The minimum direct gap of TeSe11 (C2) depends on the biaxial strain in the (001) plane. Which biaxial strain in the (001) plane gives 0.51 eV, within 0.02 eV? PBE+D3(BJ) calculations in VASP are used to find out. Runs are available only at -1.2, 0, +1.2 and +2.4 %.

Run 1 at -1.2 % gives 0.25 eV.

The first run used the setting at the end of the range, and its value was too low. Only settings on one side remain. The next run uses 0 % and gives 0.37 eV.

A linear estimate from the last two runs puts the target at about +1.4 %. The next run is at +1.2 %, the nearest setting. Result: 0.50 eV.

That is close enough to 0.51 eV. Search done after three runs.